### A target volume per atom among crystals of space group P6/mmm

Which of 10 crystals of space group P6/mmm has a volume per atom of 22.0 Å³, within 0.6 Å³? The volume per atom is calculated with PBE+D3(BJ) in the unnamed plane-wave code, one candidate at a time.

The table below gives the mean atomic mass of each candidate, known in advance.

| candidate | mean atomic mass (u) |
|---|---|
| CsV3Sb5 | 99.39 |
| HfB2 | 66.70 |
| NaC8 | 13.23 |
| TiB2 | 23.16 |
| Zr | 91.22 |
| ZrB2 | 37.61 |
| Be2Al | 15.00 |
| P2Se2O | 47.18 |
| Sc | 44.96 |
| TlPt | 199.73 |

Previous results for crystals of space group P6/mmm suggest a link: a higher mean atomic mass mostly comes with a larger volume per atom. The choice of candidates follows this.

The first candidate is TlPt. Its volume per atom comes out as 23.5 Å³.

That is too high, so the next candidate has a lower mean atomic mass: CsV3Sb5, with 99.39 u. It gives 26.0 Å³.

The rule of thumb fails for CsV3Sb5, whose result moved away from the target. The mean atomic mass is only part of the picture. The search goes on. Since the value is too high, HfB2 is chosen next for its lower mean atomic mass, 66.70 u. It gives 9.7 Å³.

Joining the last two results by a straight line suggests a mean atomic mass of about 91.37 u. Zr, at 91.22 u, is the nearest remaining candidate and gives 22.2 Å³.

That matches the target of 22.0 Å³, so this is the crystal sought. The search stops here.